Searching over the pressure for a chosen minimum direct gap of Ba2HfTiO6 (P4/mmm)

Using PBE in VASP, I searched for the pressure at which Ba2HfTiO6 (P4/mmm) has a minimum direct gap of 2.479 eV, within 0.009 eV. The available runs are at 0, 3, 6, 9 and 12 GPa, and computing at any other setting was not possible.

The first run, at 0 GPa, gives 2.346 eV. With the first run at the end of the range already too low, the search could only move one way. Running 3 GPa gave 2.396 eV. From a linear estimate through the last two runs, the target should be near 8.0 GPa. The closest available setting, 9 GPa, gives 2.485 eV. Close enough: the result is within tolerance, and three runs were needed in total.